This section identifies which of 15 crystals that contain gallium has an elastic constant C12 of 99.78 GPa, within 2.00 GPa. The elastic constant C12 is calculated for one candidate at a time with SG4 in VASP 6.6.1. Values of formation energy for the candidates, obtained in earlier calculations, are collected in the table below.

| candidate | structure | formation energy (eV/atom) |
|---|---|---|
| Ga2In5As7 | R3m | −0.155 |
| Sc2GaAg | P4/mmm | −0.485 |
| Ga3InSb4 | P-43m | −0.046 |
| Al4GaAs3N2 | I-4m2 | −0.338 |
| Ga2In5N7 | R3m | −0.037 |
| GaAgHg2Te4 | I-42m | −0.153 |
| Sc2GaCu | P4/mmm | −0.463 |
| GaHgSbSe | R3m | −0.173 |
| Zn2GaAgTe4 | I-42m | −0.270 |
| Sc2ZnGa | P4/mmm | −0.539 |
| Al4GaAs3P2 | I-4m2 | −0.379 |
| Ga3CuP2Te2 | P-4m2 | −0.250 |
| Al4GaSb2As3 | I-4m2 | −0.207 |
| Ga2TeS2 | I4_1md | −0.527 |
| Ga2TeSe2 | I4_1md | −0.456 |

In earlier work on crystals that contain gallium, crystals with a higher formation energy were mostly found to have a higher elastic constant C12. The search uses this tendency to select candidates.

Al4GaSb2As3 is taken first and gives 29.21 GPa.

As the result falls short of the target, the next candidate has a higher formation energy. This is Ga2In5N7, at −0.037 eV/atom, which gives 101.18 GPa.

With its result inside the tolerance, this crystal is the one sought, and no further candidates are examined.